Choosing among crystals of two elements by density

We have 13 crystals of two elements. We look for one with a density of 5.6 g/cm³, within 0.5 g/cm³. Each candidate is calculated separately with EAM, using LAMMPS 22 Jul 2025.

Each candidate comes with a known mean atomic mass, shown in the table.

| candidate | structure | mean atomic mass (u) |
|---|---|---|
| Fe5W3 | Im-3m | 103.84 |
| AgAu3 | C2/m | 174.69 |
| FeCo5 | P2/m | 58.42 |
| CoW7 | Cmmm | 168.23 |
| TiTa | P-6m2 | 114.41 |
| ZrAg | R-3m | 99.55 |
| Ta3Mo | P2/m | 159.70 |
| Al3Cu4 | C2/m | 47.88 |
| TiMo3 | Fm-3m | 83.93 |
| PtMo | P4/mmm | 145.52 |
| Ag3Au2 | R-3m | 143.51 |
| ZrTi2 | P6/mmm | 62.32 |
| Al2Pd | antifluorite | 53.46 |

To choose, we look at earlier results for crystals of two elements. There, a higher density mostly goes with a higher mean atomic mass.

The first candidate is Al2Pd. Its density comes out as 4.8 g/cm³. We are too low. A crystal with a higher mean atomic mass should help. ZrTi2 has 62.32 u and gives 5.3 g/cm³. The search ends here, since this crystal is the one we looked for.